Screening of films that contain germanium for a target electron affinity

The search concerns which of 11 films that contain germanium has an electron affinity of 2.845 eV to within 0.100 eV. Candidates are evaluated one by one using PBEsol in Quantum ESPRESSO. The following table lists the candidates together with their band gap, taken from earlier calculations.

| candidate | crystal structure | film | band gap (eV) |
|---|---|---|---|
| NaTlGeF6(110) | F-43m | 8.8 Å | 5.21 |
| TiGe2O6(001) | C2 | 5.8 Å | 2.37 |
| GeSiC2(11-20) | R3m | 6.3 Å, H-capped | 2.46 |
| Mg2Ge3O8(100) | C2/m | 4.9 Å | 3.22 |
| Ge4Br(111) | – | 13 Å, H-capped, Br at the surface | 0.16 |
| SiGe(110) | zinc blende | 3.9 Å, H-capped | 2.09 |
| SiGe3Sn2(11-20) | P3m1 | 8.4 Å, H-capped | 0.87 |
| MgGeN2(11-20) | R3m | 6.4 Å | 1.01 |
| HgGeSb2(11-20) | R3m | 4.5 Å | 0.43 |
| Si5Ge(010) | Imm2 | 5.8 Å, H-capped | 1.38 |
| RbGeCl3(100) | P2_1/m | 16.4 Å | 3.67 |

The choice of candidates is guided by earlier results for films that contain germanium, in which those with a larger band gap mostly show a smaller electron affinity.

A value of 4.083 eV is obtained for MgGeN2(11-20), the first candidate. As the result is too high, GeSiC2(11-20) is calculated next, its band gap of 2.46 eV being larger. It yields 2.405 eV. From a straight line through the two most recent results, a band gap of about 2.08 eV is expected to meet the target. SiGe(110) (2.09 eV) comes closest among those left and gives 2.874 eV. The search ends with SiGe(110), whose value of 2.874 eV lies within the tolerance. Three runs were performed in total.